The task here is to pick out, from 11 crystals that contain lanthanum, one with a band gap of 4.65 eV to within 0.10 eV. The band gap is calculated one crystal after another, using LDA in PySCF 2.15.1. These runs start from structures that PBEsol had already relaxed.

Known mean atomic mass for all candidates:

| candidate | structure | mean atomic mass (u) |
|---|---|---|
| La2O3 | P-3m1 | 65.2 |
| LaScAl2O6 | R32 | 33.4 |
| LaSbTe | P4/nmm | 129.4 |
| LaTaO4 | P-4m2 | 64.0 |
| CaLaIn2 | I4/mmm | 102.2 |
| LaYAl2O6 | R32 | 37.8 |
| La2Ge | P6_3/mmc | 116.8 |
| LaC2 | I4/mmm | 54.3 |
| LaSeF | P6_3/mmc | 79.0 |
| La2TeS2 | P-3m1 | 93.9 |
| LaP | rock salt | 84.9 |

For crystals that contain lanthanum, previous results show the band gap is mostly smaller where the mean atomic mass is higher. We use this to pick the next candidate.

I started with La2TeS2, which gives a band gap of 1.61 eV. That's too low, so next is a crystal with a lower mean atomic mass: LaYAl2O6, at 37.8 u. It gives 4.59 eV. This crystal fits the target of 4.65 eV. The search ends here.